Finding the biaxial strain in the (001) plane at which the minimum optical phonon frequency of MgAl3B8 (Pmmm) is 211 cm⁻¹, within 2 cm⁻¹, took several PBEsol calculations in the unnamed code, which I describe below. Runs are possible only at 0, +1.2, +2.4 and +3.6 %, so that is the set of settings to choose from.

I started at +3.6 % and got 181 cm⁻¹.

Because the run at the end of the range already gave too low a value, the remaining candidates all lay on one side of it. Of those, +2.4 % was next, and it gave 200 cm⁻¹.

A straight line through the last two runs reaches the target at about +1.7 %, and the nearest setting available is +1.2 %, which gave 211 cm⁻¹.

Since this lies within the tolerance, the search was complete after three runs.